Using PBE in VASP, we looked for the strain along [1-100] under uniaxial stress at which the Fermi velocity of FeNi2Pt (P-6m2) equals 2.882 ×10⁵ m/s to within 0.010 ×10⁵ m/s. Because runs can only be done at -2.4, -1.2, 0, +1.2 and +2.4 %, the question has to be settled at one of these settings.

At 0 %, the first calculation yields 2.980 ×10⁵ m/s. That is above the target. To see which way the value moves, we also ran at -1.2 % and obtained 3.033 ×10⁵ m/s.

A straight line through the last two runs reaches the target at about +2.2 %. The nearest available setting is +2.4 %, and it gives 2.843 ×10⁵ m/s. Fitting a straight line through the two most recent results gives about +1.7 %, and the nearest setting, +1.2 %, yields 2.916 ×10⁵ m/s. The target of 2.882 ×10⁵ m/s lies between the results for +1.2 % and +2.4 %, two neighbouring settings, and neither is close enough to count. The search therefore ends with +1.2 % as the closest setting, at 2.916 ×10⁵ m/s. Linear interpolation between the two results suggests the target would be reached at about +1.8 %.

Here is the full list of runs from this page, kept in the order we ran them.

```
strain (%)  mean Fermi velocity (×10⁵ m/s)
0                                    2.980
-1.2                                 3.033
2.4                                  2.843
1.2                                  2.916
```